**Finding the strain along [111] under uniaxial stress that gives InP (zinc blende) a target density**

We look for the strain along [111] under uniaxial stress at which InP (zinc blende) has a density of 4.718 g/cm³, within 0.005 g/cm³, using PBE+D3(BJ) calculations in CP2K. Calculations are available only at the following settings: -2, -1, 0, +1 and +2 %.

The search begins at 0 %, with a result of 4.695 g/cm³. So far the result is too low. It is known that stretching a crystal usually lowers its density. The search therefore continues with −2 % and obtains 4.744 g/cm³. The linear estimate from the last two runs is about −0.9 %. We take −1 %, the nearest setting available, and obtain 4.719 g/cm³. Here the result meets the tolerance, and the search ends.